A search over the biaxial strain in the (0001) plane for a wanted density of TiAl (WC type)

At which biaxial strain in the (0001) plane does the density of TiAl (WC type) reach 3.898 g/cm³, within 0.009 g/cm³? This is answered by calculations with PBEsol in VASP 6.6.1. Calculations are available only at the following settings: -3, -2, -1 and 0 %.

A first calculation at 0 % returns 3.838 g/cm³. Because stretching a crystal usually lowers its density, a result that is too low tells us which side to search next. The protocol takes -2 % and obtains 3.954 g/cm³. The last two runs, joined by a straight line, point to roughly -1.0 %. The closest setting that can be used is -1 %, and it yields 3.894 g/cm³. With this the target of 3.898 g/cm³ is met within the tolerance, and the search is complete.